The question here concerns Li6BrClO2 (P4/mmm): for what biaxial strain in the (001) plane is its strain normal to the plane equal to 0.725 %, within 0.100 %? I address it with MACE-MPA-0, as implemented in MACE. Calculations are available only at the following settings: -2, -1, +1 and +2 %.

A first calculation at +2 % yields -1.343 %.

It is known that a crystal that is stretched in a plane usually gets thinner across it. With the current value too low, this points me towards +1 %, where the result is -0.706 %.

The straight line through the previous two results meets the target near -1.2 %. I chose -1 % as the closest setting and obtained 0.779 %.

This lies within the tolerance of the target, so I end the search here, after three runs.